**Biaxial strain in the (001) plane needed for a chosen minimum direct gap in BPO4 (I-4)**

The aim here is to find the biaxial strain in the (001) plane at which BPO4 (I-4) has a minimum direct gap of 8.471 eV, to within 0.007 eV. The runs were done with r2SCAN in VASP 6.6.1. Calculations are available only at the following settings: 0, +0.5, +1 and +1.5 %.

At +0.5 %, the starting point, the result is 8.421 eV.

The result lies below the target. To learn which way to move, a second run was made at 0 %, and it gives 8.466 eV. This is within the tolerance of the target, so the search stops here after two runs.